For La3Y3TaNbO14 (P1), the task is to locate the biaxial strain in the (001) plane that gives an effective hole mass of 1.88 mₑ, with a tolerance of 0.01 mₑ. The runs are done with SCAN in VASP. Before these calculations, the structures were relaxed with a different method, PBEsol. It is worth keeping in mind that the runs are limited to a fixed set of settings, namely -1.6, -0.8, 0, +0.8 and +1.6 %.

At 0 %, the starting point, the result is 1.93 mₑ. That is too high, and a single run does not show which way to move, so a second run follows at -1.6 %. It gives 1.83 mₑ. A straight line through the last two runs reaches the target at about -0.80 %. The nearest setting available is -0.8 %, which gives 1.88 mₑ. This agrees with the target within the tolerance, which concludes the search.